I looked for a crystal among 8 crystals that contain tin whose band gap is 2.1 eV, allowing 0.1 eV either way, using PBEsol in VASP on one candidate at a time. Earlier calculations give the following volume per atom for the candidates:

```
candidate    structure  volume per atom (Å³)
CuAuSn8           C222                 24.09
Ag2SnBr4Cl2     I4/mmm                 25.82
TlCuSnN2         P-4m2                 17.65
La2ZnSnO6          R-3                 12.92
KSnAs         P6_3/mmc                 32.72
Ti2SnPbO6         P4mm                 12.96
ZnIn2SnO4        P-3m1                 15.91
BaZrSn2O7         Imma                 13.42
```

In earlier results for crystals that contain tin, the volume per atom and the band gap mostly move in opposite directions, with a larger volume per atom usually meaning a smaller band gap. This guides my choice.

For La2ZnSnO6, the first candidate, I get 3.0 eV. That is too high, so I take a crystal with a larger volume per atom: TlCuSnN2, with 17.65 Å³. It gives 0.0 eV. The last two results define a straight line that reaches the target at a volume per atom of about 14.34 Å³. Of the candidates not yet calculated, BaZrSn2O7 (13.42 Å³) is closest, and its result is 2.3 eV. The result is too high. Next is ZnIn2SnO4, whose volume per atom is larger at 15.91 Å³, and it gives 0.0 eV. After four runs, I have not found a suitable crystal. The results and the search rule place the wanted volume per atom between 13.42 Å³ and 15.91 Å³, and no remaining candidate lies there. BaZrSn2O7 came closest, with 2.3 eV.